### Screening crystals that contain tin by elastic constant C33

We are looking for a crystal among 10 crystals that contain tin whose elastic constant C33 is 127 GPa, give or take 3 GPa. Each candidate is calculated separately with PET-MAD-S 1.6 in UPET.

The table below lists the formation energy of each candidate, taken from earlier calculations.

| candidate | formation energy (eV/atom) |
|---|---|
| InCuSn2P4 (I-4) | -0.1844 |
| MgCu2SnTe4 (I-4) | -0.3965 |
| Sn4SeS7 (R3m) | -0.5067 |
| Si3Ge9Sn4 (P3m1) | 0.0971 |
| SnPb6S7 (R-3m) | -0.6664 |
| HgSnTeS (P4/mmm) | -0.1393 |
| CuSn (NiAs type) | 0.0231 |
| SnPb3Te2Se2 (R3m) | -0.5324 |
| PtSn3S8 (R-3m) | -0.5144 |
| BaSn2Sb2 (P-3m1) | -0.4300 |

For crystals that contain tin, earlier results suggest that the formation energy and the elastic constant C33 rise together: a higher formation energy mostly means a higher elastic constant C33. The choice of candidate follows this rule.

We start with CuSn, which gives 120 GPa.

To bring the result up, we choose Si3Ge9Sn4, whose formation energy of 0.0971 eV/atom is higher. Its result is 125 GPa.

With this result, the crystal we were after has been found.